Finding the biaxial strain in the (001) plane that gives SiO2 (C2) a target minimum direct gap

This workflow looks for the biaxial strain in the (001) plane that brings the minimum direct gap of SiO2 (C2) to 6.539 eV, with a tolerance of 0.020 eV. The calculations use PBE in CP2K 2026.2. Calculations are possible at 0, +1, +2 and +3 %. Settings in between these values are not covered.

A first run is made at +1 %. It gives 6.779 eV. The result lies above the target. With only one run, the direction is not yet known, so the next run is placed at +2 %. It gives 6.670 eV.

The last two results define a straight line that reaches the target at about +3.2 %. Since the closest setting available is +3 %, the next run uses it and gives 6.529 eV. With this result inside the tolerance, the workflow stops, having used three runs in total.